The task is to find, among 14 crystals that contain cadmium, one with a mean nearest-neighbour distance of 2.5625 Å (within 0.0200 Å). Candidates are calculated one by one using PET-MAD-S 1.6+D3(BJ) in UPET. For guidance, here is the known mean atomic mass of each candidate.

| candidate | mean atomic mass (u) |
|---|---|
| Cd3Hg2Te5 (R3m) | 138 |
| ZnCdSn2O6 (R3) | 51 |
| CdHg4Se5 (R3m) | 131 |
| Cd3Te2Se (Imm2) | 112 |
| Be3CdSeS3 (P3m1) | 39 |
| Cd2Hg2Te3Se (Cm) | 136 |
| In2CdSe4 (I-4) | 94 |
| Cd5PbSe3S3 (Cm) | 92 |
| Mg2ZnCdTe4 (P-4m2) | 92 |
| Cd4Te3Se (P-43m) | 114 |
| CdSe (wurtzite) | 96 |
| CdHgPCl (R3m) | 95 |
| ZnCd3Te3S (R3m) | 102 |
| ZnCd4Te4Se (I-4m2) | 110 |

For crystals that contain cadmium, the mean atomic mass and the mean nearest-neighbour distance have mostly risen together in earlier results. So we pick candidates with that in mind. Candidate one is CdHgPCl, which gives 2.5325 Å. The last result sits below the target. Next comes ZnCd3Te3S, with its higher mean atomic mass of 102 u, and it gives 2.5556 Å. This crystal meets the target, and we stop.